Which of 13 crystals of two elements has a density of 3.3 g/cm³, to within 0.4 g/cm³? To answer this, candidates are calculated one after another with r2SCAN in the unnamed code. The mean atomic mass of each candidate is already known and is listed below.

```
candidate,mean atomic mass (u)
Co5W (Amm2),79.75
NbPt8 (I4/mmm),183.73
HfSe (WC type),128.73
NiCu2 (I4/mmm),61.93
Si3N4 (I-43d),20.04
YAl3 (P6_3/mmc),42.46
SrO (NiAs type),51.81
NiRh2 (Immm),88.17
ZrSi (Pnma),59.65
YAu (CsCl type),142.94
Pd3Pt (I4/mmm),128.59
Ga2O3 (P-4m2),37.49
Zn2Al5 (C2/m),37.95
```

In earlier results for crystals of two elements, the crystals with a higher mean atomic mass mostly also have a higher density. The search makes use of this. The first candidate is ZrSi, with a calculated density of 5.6 g/cm³. The value is above the target. A lower mean atomic mass is therefore sought, and Ga2O3 (37.49 u) is calculated next, giving 5.6 g/cm³. Since the result is too high, the search moves to a lower mean atomic mass. The candidate Si3N4, whose mean atomic mass is 20.04 u, gives 3.5 g/cm³. The search among the crystals is therefore complete, with this crystal meeting the target of 3.3 g/cm³.